This entry determines, by RPBE calculations in SIESTA 5.4.2, the biaxial strain in the (001) plane at which MoSiGe (I4mm) attains a volume per atom of 15.235 Å³ within 0.030 Å³. Calculations can be done at 0, +0.8, +1.6 and +2.4 % and at no other settings.

I start at 0 % and obtain 14.861 Å³. The value so far is too low. Since stretching a crystal usually gives it more volume, I move to +0.8 %, which gives 15.051 Å³. From the last two runs, a straight line points to about +1.57 %. At +1.6 %, the nearest available setting, the result is 15.243 Å³. This result lies close enough to 15.235 Å³, and the search ends after three runs.